At which biaxial strain in the (001) plane does the strain normal to the plane of YIr2 (cubic Laves) come to -1.126 %, within 0.100 %? This is determined with PET-MAD-S 1.6 in UPET. Calculations are available for -1, -0.5, +0.5 and +1 % only.

A first run at -1 % gives 1.146 %. It is known that a crystal that is stretched in a plane usually gets thinner across it. As the current value is too high, +0.5 % is run next and gives -0.571 %. From the last two runs, a straight line suggests about +0.98 %. The closest setting available is +1 %, which yields -1.127 %. This is within the tolerance, and the search is ended.